## LuYO3 (Pnma): the biaxial strain in the (100) plane needed for a target band gap

The aim is the biaxial strain in the (100) plane at which the band gap of LuYO3 (Pnma) comes to 4.04 eV, within 0.03 eV. The runs use PBEsol in GPAW. No setting other than -1.5, 0, +1.5 and +3 % can be run.

The search starts at -1.5 %, which gives 4.39 eV. An extreme setting was tried first and returned a value above the target. The search continues on the one side left, with 0 %, which gives 4.25 eV. The direction was right, the step too small. At +1.5 %, further along, the value is 4.04 eV. The result lies close enough to 4.04 eV, within the tolerance, and the search is complete.